Crystals of the WC type screened for a target lattice parameter c

The task is to find a crystal among 16 crystals of the WC type whose lattice parameter c is 3.652 Å. A deviation of 0.100 Å is allowed. We calculate one candidate after another with PET-OMAD-S in UPET. For all candidates, the mean atomic mass is known in advance. It is listed below.

```
candidate  mean atomic mass (u)
InN                        64.4
MoC                        54.0
HfS                       105.3
PbBi                      208.1
AuPt                      196.0
LaY                       113.9
TaC                        96.5
WC                         97.9
ZrSe                       85.1
BN                         12.4
SnSb                      120.2
VN                         32.5
NbC                        52.5
YSc                        66.9
RhMo                       99.4
CrN                        33.0
```

Earlier data on crystals of the WC type help here. In these, the lattice parameter c is mostly larger where the mean atomic mass is higher. This tells us which candidate to try. NbC is calculated first. Its lattice parameter c is 2.864 Å. Too low. We move to a higher mean atomic mass and choose ZrSe (85.1 u). The result is 3.605 Å. The result is close enough to the target. This crystal is the answer.